A target band gap among crystals of space group Amm2

One candidate at a time, r2SCAN+rVV10 calculations in the unnamed code give the band gap of 11 crystals of space group Amm2, until one reaches 1.024 eV within 0.100 eV. Before these calculations, all structures had been relaxed with PBE.

The known mean atomic mass of the candidates is as follows.

```
candidate    mean atomic mass (u)
TiCo2WO8                       40
Ni3PtSi2Ge2                    72
Co9Ag                          64
Be3HgO4                        36
PtRu3Si2Ge2                    87
Co3PtSi2Ge2                    72
HfCo2WO8                       51
ZrCo2WO8                       43
Be3CdO4                        25
Be3CuO4                        19
MgBe3O4                        14
```

Earlier results for crystals of space group Amm2 show that those with a higher mean atomic mass mostly have a smaller band gap. The search uses this to choose the next candidate. The first run, for Be3CdO4, yields a band gap of 2.671 eV. To lower the result, the search moves to a higher mean atomic mass, choosing ZrCo2WO8 (43 u). Its result is 1.019 eV. This crystal meets the target of 1.024 eV, found after two runs.